Search among crystals that contain beryllium for a target volume per atom

We require a crystal, from 12 crystals that contain beryllium, whose volume per atom is 12.8 Å³ (tolerance 0.6 Å³). Each candidate is calculated in turn with VASP at the PBE level.

For guidance, the mean atomic mass of each candidate, already known, is tabulated below.

```
candidate  structure  mean atomic mass (u)
LiBe3         P4/mmm                  8.49
Be2S           P-4m2                 16.69
LaBe2          P-6m2                 52.31
ZnBe2Se3        P6mm                 53.39
Be2Se           Cmmm                 32.33
BeB               Pm                  9.91
Zn2BeO3         P3m1                 31.29
BeB3N3          P6mm                 11.92
BeH        NiAs type                  5.01
MgBe2SeO2      P-6m2                 25.55
Be6S          P4/mmm                 12.30
NaBe3           Pmmn                 12.51
```

For crystals that contain beryllium, previous results indicate that the volume per atom is mostly larger where the mean atomic mass is higher. The choice of the next candidate follows this trend. The first calculation, for BeH, yields 5.6 Å³. The value falls short of the target. We therefore moved to MgBe2SeO2, whose mean atomic mass is higher at 25.55 u, and obtained 13.1 Å³. The result lies within tolerance of the target of 12.8 Å³, so the search closes with this crystal.